**How to set the share of Ag replaced by Au so that Ag (R-3m) reaches a chosen distance to the site's neighbours**

We want the share of Ag replaced by Au at which Ag (R-3m) has a distance to the site's neighbours of 2.9070 Å, give or take 0.0002 Å. The runs below use r2SCAN in VASP. For this one, runs can be done at 0, 3.7, 8.33 and 16.67 % and nowhere in between.

I started at 0 %, which gives 2.9047 Å. Since the opening run sat at an extreme of the available settings and fell short, there is only one direction left to go. The next choice is therefore 8.33 %, which gives 2.9075 Å.

The results at 0 % and 8.33 % fall on either side of the target. A run at 3.7 %, between the two, gives 2.9063 Å. No setting hits the target. The neighbouring settings 3.7 % and 8.33 % give results on either side of 2.9070 Å, but neither is within the tolerance. The closer one is 8.33 %, with 2.9075 Å. A straight line between the two results reaches 2.9070 Å at about 6.4 %.